Calculations with HSE06 in the unnamed code, one candidate at a time, look for a volume per atom of 23.6 Å³ within 0.5 Å³ among 12 crystals of space group I-4. Known mean atomic mass of each candidate:

\begin{tabular}{lr}
\hline
candidate & mean atomic mass (u) \\
\hline
Cu2ZnSnS4 & 55 \\
NaCdAgSiS4 & 50 \\
GaAg2BS4 & 53 \\
AlGaCuAgTe4 & 97 \\
MgCdPb2P4 & 84 \\
CuAgHgSiTe4 & 114 \\
MgCdPb2As4 & 106 \\
MgCdPb2Sb4 & 130 \\
GeSnSe4 & 85 \\
MgZnGe2As4 & 67 \\
InCu2BSe4 & 71 \\
MgCdPb2N4 & 76 \\
\hline
\end{tabular}

Earlier results for crystals of space group I-4 show that a higher mean atomic mass mostly goes with a larger volume per atom. This guides the choice of candidates.

Cu2ZnSnS4 first. Its volume per atom comes out as 20.2 Å³.

Below the target, so a higher mean atomic mass is tried next. MgZnGe2As4, at 67 u, gives 23.8 Å³.

Match found after two runs: this crystal meets 23.6 Å³ within tolerance.